We search 12 crystals that contain iridium for a density of 9.74 g/cm³, allowing 0.30 g/cm³. One candidate at a time is calculated with PBEsol in VASP. The following table gives the known mean atomic mass for every candidate.

```
candidate,structure,mean atomic mass (u)
NiCuIr,P3m1,105
Co3Ir5Mo8,Fmm2,119
NiIrSi2,Pmn2_1,77
Ti3Ir,Pm-3n,84
PtIr,CsCl type,194
HfIr2MoSi2,Pmn2_1,119
In3Ir2,P-3m1,146
PtIr3Si3Ge,Pm,116
Al2CuAg2Ir,P-4m2,88
GaIr2Bi,P-6m2,166
NiIr,P-3m1,125
CoNi2Ir3Si3,I-4m2,93
```

Earlier results for crystals that contain iridium show that those with a higher mean atomic mass mostly have a higher density. This guides the choice of the next candidate. For the first candidate, PtIr, the result is 21.65 g/cm³. The result is too high. With a lower mean atomic mass of 77 u, NiIrSi2 is next and gives 9.69 g/cm³. This crystal is the one sought, and the search ends.